Which of 14 crystals that contain magnesium has a formation energy of −2.12 eV/atom, within 0.10 eV/atom? This is answered by calculating the formation energy of one candidate at a time, with LDA in VASP. For each candidate, the mean nearest-neighbour distance is already known from previous calculations. These values are listed below.

| candidate | structure | mean nearest-neighbour distance (Å) |
|---|---|---|
| MgGe2O4 | Imma | 1.9153 |
| Lu2MgO4 | I4/mmm | 1.9635 |
| MgSi2GeN4 | I-4 | 1.8577 |
| Na2MgHg | P6_3/mmc | 2.9628 |
| MgZn4SeS4 | R3m | 2.3201 |
| Mg2SeS | R3m | 2.4561 |
| Mg3SeS2 | P3m1 | 2.4423 |
| Mg2Cu3Ag | R-3m | 2.6018 |
| MgZn3HgS5 | R3m | 2.3289 |
| MgZnCdO3 | Cm | 1.9821 |
| MgCdSn2O6 | R3 | 2.0543 |
| MgTiO3 | Pnma | 1.9532 |
| CeMg2Cu9 | P6_3/mmc | 2.5167 |
| Li2Mg | cubic Laves | 2.8583 |

Among crystals that contain magnesium, earlier results suggest that a larger mean nearest-neighbour distance mostly goes with a higher formation energy. The search uses this to choose the next candidate. First, MgZn3HgS5 is calculated. Its formation energy is −0.86 eV/atom. To bring the result down, the search picks a crystal with a smaller mean nearest-neighbour distance: MgGe2O4 (1.9153 Å). It gives −2.14 eV/atom. This crystal meets the target of −2.12 eV/atom, which ends the search.